Which thickness of a film with (110) faces gives BeSe (zinc blende) the ionisation energy we want

The question here is at which thickness of a film with (110) faces the ionisation energy of BeSe (zinc blende) reaches 6.472 eV, within 0.008 eV. We answer it with HSE06@PBE calculations in GPAW 26.7.0. The structures used here come from an earlier relaxation with PBEsol. Runs can only be done at the following settings: 5.4, 7.3, 9.1 and 10.9 Å.

The first run, at 9.1 Å, gives 6.495 eV. The value is too high, but one run does not show the direction. We try 5.4 Å next and get 6.621 eV. That moved away from the target, so we switch to the other side and try 10.9 Å. The result is 6.471 eV. The target of 6.472 eV is met within the tolerance, and the search ends here.